**A target elastic constant C12: choosing among crystals of space group F-43m**

We look for an elastic constant C12 of 65.15 GPa, within 3.00 GPa, among 10 crystals of space group F-43m, calculating one candidate at a time with PBE in SIESTA.

Earlier calculations give the mean nearest-neighbour distance of each candidate:

| candidate | mean nearest-neighbour distance (Å) |
|---|---|
| Ca2LiGe | 3.170 |
| LiIn2Ge | 3.114 |
| LiMgPtSn | 2.823 |
| NaLiSiH6 | 1.758 |
| LiMgPdSn | 2.834 |
| ZrSiO4 | 1.696 |
| CaLiAlAg | 2.974 |
| Cu2PdSn | 2.719 |
| SnSiO4 | 1.684 |
| LiCd2Ge | 2.949 |

Earlier results show a rule for crystals of space group F-43m: if the mean nearest-neighbour distance is larger, the elastic constant C12 is mostly lower. The choice follows this rule.

Candidate one is LiCd2Ge, and its elastic constant C12 is 58.85 GPa.

Since the value is too low, the next candidate has a smaller mean nearest-neighbour distance: LiMgPdSn with 2.834 Å, giving 63.37 GPa.

This crystal meets the target within the tolerance, and the search ends after two runs.